# Finding a target minimum direct gap among crystals of space group P-43m

Using VASP with r2SCAN, we calculate the minimum direct gap of 10 crystals of space group P-43m one at a time, until one reaches 4.5 eV within 0.1 eV.

From earlier calculations, the formation energy of each candidate is already known. The values are listed below.

| candidate | formation energy (eV/atom) |
|---|---|
| ZnCd3O4 | -1.28 |
| Zr3SiO8 | -3.58 |
| ZnCd3Te4 | -0.56 |
| Mg3ZnS4 | -1.48 |
| Mg3ZnO4 | -2.59 |
| Na3LiI4 | -1.52 |
| Na3CaYSe4 | -1.50 |
| Mg3ZnTe4 | -0.92 |
| Ga3InP4 | -0.46 |
| Mg3ZnSe4 | -1.30 |

To choose among the candidates, we use a trend seen in earlier results for crystals of space group P-43m: those with a higher formation energy mostly show a smaller minimum direct gap.

The calculation for ZnCd3Te4 comes first and gives 1.3 eV.

This is too low, so we turn to a crystal with a lower formation energy: Mg3ZnO4, whose formation energy is -2.59 eV/atom. It gives 3.4 eV.

We are below the target, and a crystal with a lower formation energy comes next: Zr3SiO8, at -3.58 eV/atom. Its result is 4.4 eV.

The result lies within the tolerance, which makes this the crystal sought. No further candidates need to be checked.